Using VASP and LDA, we search for the biaxial strain in the (001) plane at which CoNi3Si3Ge (Pm) reaches a volume per atom of 11.90 Å³ within 0.03 Å³. Calculations are available only at the following settings: -2.4, -1.2, 0, +1.2 and +2.4 %.

At 0 %, the first result is 11.78 Å³. The value so far is too low. Because stretching a crystal usually gives it more volume, the next setting should lie on the side this indicates, so we try +2.4 %. It gives 12.06 Å³. Drawing a straight line through the last two points gives an estimate of about +1.0 %. We run the nearest setting, +1.2 %, and get 11.92 Å³. That value lies close enough to the target of 11.90 Å³, and the search stops after three runs.